The aim of this part was to find the biaxial strain in the (0001) plane at which the mean nearest-neighbour distance of Si3Ge2Sn (P3m1) reached 2.4159 Å, within 0.0005 Å. To answer this, calculations were run with r2SCAN in VASP. Because runs were possible at -0.5, 0, +0.5 and +1 % only, the search was restricted to this set of settings.

A first run was made at 0 %. It gave 2.4097 Å. At this point the value was too low. From physics, stretching a crystal usually moves its atoms apart. Following this, +1 % was run next and gave 2.4161 Å. This met the target of 2.4159 Å within the tolerance, so the search was complete. Interpolating between the runs, exactly 2.4159 Å would have been reached at about +0.969 %.